The aim is to set the biaxial strain in the (001) plane so that RuO2 (rutile) reaches a strain normal to the plane of 2.240 %, to within 0.300 %. Calculations with MACE-MPA-0 in MACE 0.3.16 are used for this. Bear in mind that the runs are limited to -2.4, -1.2, +1.2 and +2.4 %.

A first calculation at +1.2 % gives -1.463 %.

The current value is too low. It is known that a crystal that is stretched in a plane usually gets thinner across it. This points towards -2.4 %, which gives 2.288 %. This meets the target of 2.240 %. We stop here.